Using r2SCAN+rVV10 in the unnamed plane-wave code, the maximum gap near the Fermi level was calculated for one candidate at a time, to find which of 8 silicon-doped crystals that contain nitrogen reaches 0.4 eV, within 0.1 eV.

Previous calculations already provide the distance to the site's neighbours for all candidates. They are collected in the table.

| candidate | crystal structure | defect | mean distance to neighbours (Å) |
|---|---|---|---|
| Y2CN2O2 | P6_3/mmc | Si-doped, cell of 42 atoms | 1.57 |
| Ga5InN6 | P3m1 | Si-doped, cell of 36 atoms | 1.79 |
| BN | zinc blende | Si-doped, cell of 54 atoms | 1.69 |
| AlGa2In3N6 | Cm | Si-doped, cell of 36 atoms | 1.79 |
| GaN | zinc blende | Si-doped, cell of 54 atoms | 1.79 |
| PdN2O6 | P2_1/c | Si-doped, cell of 36 atoms | 1.58 |
| InAlN2 | P3m1 | Si-doped, +1.5% biaxial strain in the (0001) plane, cell of 36 atoms | 1.79 |
| GaAlN2 | P3m1 | Si-doped, cell of 48 atoms | 2.20 |

The choice is guided by earlier results for silicon-doped crystals that contain nitrogen. In these, crystals with a larger distance to the site's neighbours mostly have a smaller maximum gap near the Fermi level. Starting with Si-doped AlGa2In3N6, the calculated maximum gap near the Fermi level is 1.1 eV. That is too high, so a crystal with a larger distance to the site's neighbours comes next: Si-doped GaAlN2, with a distance to the site's neighbours of 2.20 Å. It gives 0.3 eV. This crystal is the one we were looking for, so the search stops here.